This search looks for the biaxial strain in the (001) plane that gives Zr2HfTiN4 (P2/m) a mean nearest-neighbour distance of 2.2241 Å, allowing 0.0020 Å. All runs are done in UPET 0.3.1 with PET-OMAD-S. For this search, runs are limited to 0, +1.2, +2.4 and +3.6 %.

The search starts at 0 %, which gives 2.2025 Å.

With the result too low, the search turns to the side indicated by physics: stretching a crystal usually moves its atoms apart. Accordingly, +2.4 % is run next and returns 2.2249 Å.

This meets the target of 2.2241 Å within the tolerance, and the search is complete after two runs.

By interpolation, the value would equal 2.2241 Å exactly at about +2.31 %.